This section seeks, among 9 crystals that contain barium, a crystal whose mean nearest-neighbour distance equals 2.817 Å to within 0.030 Å, with each candidate calculated in turn using r2SCAN as implemented in the unnamed plane-wave code. The table below lists the candidates together with their mean atomic mass, which is already known.

```
candidate	structure	mean atomic mass (u)
Ba4Zr2HfPbO12	I4/mmm	65
KBaTa2O6	Fm-3m	63
Ba2TiSnO6	Pmm2	54
BaO2	fluorite	56
Ba2TaRuO6	P4/mmm	65
BaZn2P2	I4/mmm	66
BaSb	P-6m2	130
BaCe2SnO6	R3	63
BaRh2P2	I4/mmm	81
```

For crystals that contain barium, earlier results indicate that a higher mean atomic mass mostly comes with a larger mean nearest-neighbour distance. This relation is used to direct the search. The search opens with Ba2TaRuO6, for which the mean nearest-neighbour distance comes to 2.154 Å. With the value too low, the next choice is BaSb, which has a higher mean atomic mass of 130 u and gives 3.282 Å. The result lies above the target, so the next candidate should have a lower mean atomic mass. This is BaRh2P2, whose mean atomic mass is 81 u, and it yields 2.553 Å. Across the three runs carried out, no crystal met the requirement. The guiding rule and the values already obtained indicate that the desired mean atomic mass should lie between 81 u and 130 u, and because none of the untried candidates falls inside these bounds, the search was brought to an end. The nearest value was found for BaRh2P2, namely 2.553 Å.